# A target effective hole mass among crystals that contain sulfur

The task is to identify which of 12 crystals that contain sulfur reaches an effective hole mass of 0.413 mₑ within 0.040 mₑ. Calculations with r2SCAN+rVV10 in VASP treat one candidate at a time. The crystal structures used in these calculations had previously been relaxed with PBEsol. The minimum direct gap of the candidates, as obtained in earlier calculations, is summarised in the following table.

```
candidate   structure  minimum direct gap (eV)
Mg5PbSe4S2         Cm                    2.215
KAsS2            R-3m                    1.955
In2S3              Cc                    2.056
Ti2GaTlS6        Pmm2                    0.698
Y2Tl2S3O           Pm                    2.163
ZrSO            I-4m2                    1.116
Pb2SeSO6           Pm                    3.443
Ge3TeSeS           Cm                    0.412
Zn5PbSe4S2         Cm                    2.013
SrWS4          I4_1/a                    1.392
Ag2GeS3            Cc                    0.672
Cd5Se2S3          R3m                    1.067
```

Among crystals that contain sulfur, a larger minimum direct gap mostly goes with a larger effective hole mass, according to earlier results. The search makes use of this.

Starting with Ti2GaTlS6, the effective hole mass is found to be 0.671 mₑ.

Because the result is too high, Ge3TeSeS is calculated next. Its minimum direct gap of 0.412 eV is smaller, and it yields 0.058 mₑ.

A linear estimate from the last two results puts the target near a minimum direct gap of 0.578 eV. The nearest remaining candidate is Ag2GeS3 (0.672 eV), which yields 0.376 mₑ.

At 0.376 mₑ, the result for Ag2GeS3 satisfies the target, and the search ends here.